Which biaxial strain in the (0001) plane brings the mean nearest-neighbour distance of Mg2Cd3Te5 (R3m) to 2.826 Å, give or take 0.001 Å? The calculations below, done with r2SCAN in VASP, settle it. The available runs are at 0, +0.8, +1.6 and +2.4 %, and computing at any other setting was not possible.

I began at 0 % and got 2.817 Å. So far the result is too low, and stretching a crystal usually moves its atoms apart. That points to +0.8 %, and running it gave 2.822 Å. A straight line through the last two runs reaches the target at about +1.44 %. The nearest available setting is +1.6 %, which gives 2.826 Å. With that, the target is met within tolerance and no further runs are needed.

The full list of runs, kept in the order they were carried out, is below.

| strain (%) | mean nearest-neighbour distance (Å) |
|---|---|
| 0 | 2.817 |
| 0.8 | 2.822 |
| 1.6 | 2.826 |